Among 13 crystals of space group P-6c2, one with a band gap on the k-point mesh of 5.0 eV (tolerance 0.2 eV) is sought. Candidates are calculated one after the other with PBE+U in VASP. A gap below 0.1 eV counts as zero. The mean atomic mass of each candidate is already known and is listed in the following table.

| candidate | mean atomic mass (u) |
|---|---|
| TaCr3TlO9 | 49 |
| KMnBe3F9 | 21 |
| KNiAs3O9 | 33 |
| KVSi3O9 | 23 |
| KBe3NiF9 | 21 |
| NaMnBe3F9 | 20 |
| RbVMn3O9 | 32 |
| RbVSi3O9 | 26 |
| RbVSn3O9 | 45 |
| RbVGe3O9 | 36 |
| KZn3FeF9 | 33 |
| RbCoP3O9 | 27 |
| CsBe3NiF9 | 28 |

Among crystals of space group P-6c2, a higher mean atomic mass has mostly gone together with a smaller band gap on the k-point mesh in earlier results. The search uses this as a guide.

The first candidate is KNiAs3O9, and its band gap on the k-point mesh comes out as 2.5 eV. That is below the target, so we choose KMnBe3F9, whose mean atomic mass of 21 u is lower. It gives 5.0 eV. This is the crystal that was looked for, so the search ends here.